The question is which of 12 crystals that contain aluminium has an effective electron mass of 0.35 mₑ, within 0.01 mₑ. The effective electron mass is calculated with PBE+D3 in SIESTA 5.4.2, one candidate at a time. The crystal structures used in these calculations had previously been relaxed with PBEsol. The minimum direct gap of each candidate is known from earlier calculations and is listed in the following table.

\begin{tabular}{lrr}
\hline
candidate & structure & minimum direct gap (eV) \\
\hline
Al2Ga2InP5 & Imm2 & 1.44 \\
AlGaInN3 & P2\_1 & 1.86 \\
AlInCdO4 & R3m & 1.14 \\
AlGaO3 & R3 & 4.02 \\
GaAlSb2 & P3m1 & 0.43 \\
Mg3Al2O6 & R3m & 3.70 \\
AlGaIn2Sb4 & I-4 & 0.35 \\
Al3Ga2As3P2 & Imm2 & 1.45 \\
AlGa4Sb5 & R3m & 0.31 \\
AlGa3O6 & Cm & 2.70 \\
Al2In3As5 & Imm2 & 0.56 \\
AlInHgTe4 & I-4 & 1.18 \\
\hline
\end{tabular}

Among crystals that contain aluminium, a larger minimum direct gap has in earlier results mostly gone with a larger effective electron mass, which served as a guide in choosing the next candidate.

Starting with GaAlSb2, the calculation gives an effective electron mass of 0.05 mₑ. The result lies below the target, and the search moves to a larger minimum direct gap. For Mg3Al2O6 (3.70 eV) the calculation yields 0.35 mₑ. Its result meets the target of 0.35 mₑ within the tolerance, which identifies it as the crystal sought.